Finding a crystal with a given Young's modulus among crystals of space group P2 that contain silicon

The search runs over 10 crystals of space group P2 that contain silicon. The target Young's modulus is 365.23 GPa, within 9.00 GPa. One candidate at a time gets a MACE-MPA-0 calculation in MACE 0.3.16. First, the known values. Earlier calculations give each candidate's mean nearest-neighbour distance, as listed here.

| candidate | mean nearest-neighbour distance (Å) |
|---|---|
| ZrTaVSi6 | 2.54 |
| TaNbSi4 | 2.59 |
| HfSiGeSnO8 | 1.80 |
| TiTaVSi6 | 2.52 |
| Zr2TiVSi8 | 2.54 |
| Zr2TiMoSi8 | 2.56 |
| HfTaVSi6 | 2.54 |
| Si2GeSn3O12 | 1.75 |
| ZrHfMoSi6 | 2.59 |
| Li2ZnSi2O6 | 1.73 |

Earlier results give us a hint for crystals of space group P2 that contain silicon. Those with a larger mean nearest-neighbour distance mostly have a higher Young's modulus as well. We let this guide the choice.

We calculate TiTaVSi6 first and get 336.19 GPa.

We fell short. So we pick TaNbSi4, which has a larger mean nearest-neighbour distance of 2.59 Å. The result is 370.93 GPa.

This is close enough to 365.23 GPa. So this crystal is the one we wanted.